# ScInO3 (C2/m): setting the volume per atom by pressure

This section looks for the pressure that brings the volume per atom of ScInO3 (C2/m) to 11.825 Å³ within 0.040 Å³. Each run is a PBEsol calculation in GPAW. You can pick from 0, 2.5, 5 and 10 GPa, and no other settings are possible for the runs.

At 0 GPa, our first calculation gives 12.531 Å³. A value that is too high has to be corrected, and because pressure lowers the volume per atom, the correction means going to 5 GPa. That run gives 12.153 Å³. From the last two runs, a linear estimate puts the target at roughly 9.3 GPa. We run at 10 GPa, as close as we can get, and obtain 11.807 Å³. This value is close enough to the target, and we stop after three runs.